Which of the crystals that contain lead has the wanted formation energy

Among 10 crystals that contain lead, we look for a formation energy of −0.519 eV/atom, within 0.090 eV/atom. Calculations with LDA in VASP handle one candidate at a time. Earlier calculations already give the mean nearest-neighbour distance of each candidate. The table below lists them.

```
candidate,mean nearest-neighbour distance (Å)
Sr2SnPbO6 (P4/mmm),2.20
Na3Pb2 (C2/m),3.26
SnPb5Se3S3 (Cm),2.93
Ba4ZrPb3O12 (Im-3m),2.27
HfTiPb2O6 (P4/mmm),2.12
Sr2HfPbO6 (Amm2),2.15
BePbTeS (R3m),2.34
Sr2SnPbO6 (Fm-3m),2.21
TiSnPb2O6 (I4/m),2.09
MgZn3PbS5 (R3m),2.36
```

Among crystals that contain lead, a larger mean nearest-neighbour distance usually goes with a higher formation energy. The search uses this as a guide.

First up is Ba4ZrPb3O12, with a result of −2.473 eV/atom.

The result falls short. We turn to a crystal with a larger mean nearest-neighbour distance: SnPb5Se3S3, at 2.93 Å. Its result is −0.570 eV/atom.

This crystal is the one the search was looking for.